### Setting the density of GaAlAs2 (Pmc2_1) by adjusting the share of As replaced by P

At what share of As replaced by P does GaAlAs2 (Pmc2_1) reach a density of 4.3 g/cm³, to within 0.1 g/cm³? Calculations with MACE-MPA-0 in MACE answer this. Any answer must be taken from the settings that can actually be run, which are 0, 25, 50, 75 and 100 %.

The first run, at 25 %, gives 4.1 g/cm³.

That falls short of the target. To find out which way to go, we add a run at 75 %, and it gives 3.5 g/cm³.

From a straight line through the last two runs, the target should lie near 8 %. A run at 0 %, the nearest setting on offer, gives 4.3 g/cm³.

That is close enough to the target of 4.3 g/cm³, and the search stops after three runs.